The target was a formation energy of -2.5491 eV/atom, within 0.1000 eV/atom, among 14 crystals of four elements. Each candidate was calculated separately with r2SCAN in the unnamed plane-wave code.

Before the search, the mean nearest-neighbour distance of each candidate was known from earlier calculations. The values were these.

<table>
<tr><th>candidate</th><th>structure</th><th>mean nearest-neighbour distance (Å)</th></tr>
<tr><td>TiZnCu2S4</td><td>Pmn2_1</td><td>2.291</td></tr>
<tr><td>Hf2TiVO8</td><td>Cm</td><td>1.888</td></tr>
<tr><td>Ta2Si3Ge3C2</td><td>R3m</td><td>2.168</td></tr>
<tr><td>La4InSnPb4</td><td>P4/m</td><td>3.165</td></tr>
<tr><td>Zn3Be3TeSe5</td><td>Cm</td><td>2.319</td></tr>
<tr><td>AlGaAu2O4</td><td>R-3m</td><td>1.995</td></tr>
<tr><td>Ca4BiSbO</td><td>I4mm</td><td>2.712</td></tr>
<tr><td>MgH2SO5</td><td>C2/c</td><td>1.373</td></tr>
<tr><td>LaSc2BiO6</td><td>P-3m1</td><td>2.130</td></tr>
<tr><td>GaCuSiSe4</td><td>I-4</td><td>2.331</td></tr>
<tr><td>Mg3Cd2Te3Se2</td><td>Cm</td><td>2.664</td></tr>
<tr><td>ZnBiAsSe</td><td>R3m</td><td>2.549</td></tr>
<tr><td>In2CuAu2Sb</td><td>R3m</td><td>2.705</td></tr>
<tr><td>Zn5CdSe2S4</td><td>P3m1</td><td>2.363</td></tr>
</table>

In earlier results for crystals of four elements, those with a larger mean nearest-neighbour distance had mostly shown a higher formation energy. The candidates were selected on this basis. The search started with La4InSnPb4, for which the result was -0.6992 eV/atom. Since the value was above the target, the search moved to a smaller mean nearest-neighbour distance with Zn5CdSe2S4, at 2.363 Å, which gave -0.9019 eV/atom. The result exceeded the target, and AlGaAu2O4, whose mean nearest-neighbour distance was 1.995 Å, was chosen for its smaller mean nearest-neighbour distance. It gave -1.7010 eV/atom. This was too high, so a crystal with a smaller mean nearest-neighbour distance came next: Hf2TiVO8, with 1.888 Å. It gave -3.2978 eV/atom. The search was stopped at this point. Judged by the results and by the rule behind the search, the crystal sought should have had a mean nearest-neighbour distance from 1.888 Å to 1.995 Å. None of the untried candidates lay within these bounds. The closest value recorded, -3.2978 eV/atom, belonged to Hf2TiVO8.